## Which of the crystals that contain germanium has the density we are after

To find which of 11 crystals that contain germanium reaches a density of 4.867 g/cm³ (within 0.200 g/cm³), I calculated candidates one after the other using PBE in VASP.

Below is the mean atomic mass of each candidate, which was known beforehand.

| candidate | mean atomic mass (u) |
|---|---|
| Si5Ge (Pmma) | 36 |
| GeSnTe4 (Cmc2_1) | 117 |
| PtRuSiGe (Pmn2_1) | 99 |
| BaSrZn2Ge2 (P-6m2) | 83 |
| Si6Ge2Sn3C (Cm) | 57 |
| Y2Al2SiGe (Amm2) | 55 |
| Si4GeSn (Imm2) | 51 |
| Mg3GeO4 (Cmmm) | 26 |
| SiGe2Sn (Pm) | 73 |
| BaGeO3 (R32) | 52 |
| Co5Si3Ge2 (P4/mmm) | 52 |

Among crystals that contain germanium, a higher mean atomic mass has mostly gone with a higher density in earlier results. That steered which candidate I picked next.

1. I started with Si4GeSn, which gave 3.617 g/cm³.
2. To bring the value up, I chose SiGe2Sn, with a higher mean atomic mass of 73 u, and it gave 4.736 g/cm³.

This one fits, and the search ended after two runs.